The task: find one of 14 crystals of space group P3m1 whose Debye temperature is 278.0 K, within 5.0 K. We calculate candidates one by one with EAM in LAMMPS. The mean atomic mass of every candidate is already known. The table lists it.

| candidate | mean atomic mass (u) |
|---|---|
| Fe2Co7Pt | 72 |
| Co10NiAg | 63 |
| AlNiCu2 | 53 |
| Fe2Co5Ni3 | 58 |
| NiCuPt | 106 |
| FeCo3Pt2 | 104 |
| Co3Ni2Pd5 | 83 |
| Co3NiCu8Ag4 | 73 |
| Fe2Co5Pt3 | 99 |
| Co5CuAg2 | 72 |
| CoNiCu2 | 61 |
| AlCoNi | 48 |
| AlCu7Ag8 | 83 |
| CoCu3Pt2 | 107 |

The choice follows a trend from earlier results for crystals of space group P3m1: a higher mean atomic mass mostly comes with a lower Debye temperature.

First we calculate Fe2Co5Ni3. We get 392.1 K. Above the target. Next comes Fe2Co5Pt3, with a higher mean atomic mass of 99 u. It gives 296.2 K. A straight line through the two latest results points to a mean atomic mass near 107 u. The remaining candidate closest to this is CoCu3Pt2 (107 u). The calculation yields 259.4 K. The linear estimate gives a mean atomic mass of about 103 u. Of the crystals left, FeCo3Pt2 lies nearest, at 104 u. We get 284.9 K. The result lies above the target. The next candidate needs a higher mean atomic mass. We take NiCuPt (106 u) and get 274.8 K. The answer is NiCuPt. It gives 274.8 K, after five runs in total.